The task is to find which of 14 crystals of space group Imm2 has a minimum direct gap of 2.23 eV, within 0.09 eV. The minimum direct gap is calculated for one candidate at a time with LAK in VASP. Geometries were taken from a prior relaxation with r2SCAN. The candidates and their known mean atomic mass are listed below.

```
candidate	mean atomic mass (u)
NaNO2	17
Zn2CdSe2S	72
Hf2Al3C2N3	50
NaLaTi2O6	35
Cd3Te2Se	112
BaSrSn2S6	65
Al4GaSb5	79
MgSc2SnO6	33
MgSc2HfO6	39
Sc2GeTe3Se	89
MgZn2O3	34
AlGaIn3P5	60
In3As2P	88
Al3Ga2As4P	55
```

Among crystals of space group Imm2, a higher mean atomic mass has in earlier results mostly gone with a smaller minimum direct gap, and the choice is made accordingly. The search begins with Al4GaSb5, which gives 1.71 eV. With the value too low, the next choice is BaSrSn2S6, whose mean atomic mass of 65 u is lower. The calculation gives 0.47 eV. Contrary to expectation from the mean atomic mass, the result for BaSrSn2S6 is further from the target. The search proceeds with the remaining candidates. As the result lies below the target, NaNO2 is chosen next for its lower mean atomic mass of 17 u. It yields 3.04 eV. From the last two results, a linear estimate locates the target at a mean atomic mass of about 32 u. MgSc2SnO6, at 33 u, is the closest candidate left and gives 2.32 eV. This lies within the tolerance, which identifies this crystal as the one sought.